Problem: at which biaxial strain in the (001) plane does the volume per atom of SiGe4Sn3 (Cm) reach 27.089 Å³, within 0.040 Å³? I answer this with r2SCAN calculations in the unnamed plane-wave code. Runs are only possible at -1, -0.5, 0, +0.5 and +1 %.

Starting at 0 %, I get 26.837 Å³. +1 % is the next setting I try, because the value is too low and stretching a crystal usually gives it more volume. It yields 27.188 Å³.

I draw a straight line through the last two results. It meets the target near +0.72 %, so I run at +0.5 %, the closest setting, and get 27.007 Å³. No setting meets the tolerance. +0.5 % and +1 % are neighbours and bracket the target of 27.089 Å³, yet both miss it. I take +0.5 % as the closest, with 27.007 Å³, and note that linear interpolation puts the target at about +0.73 %.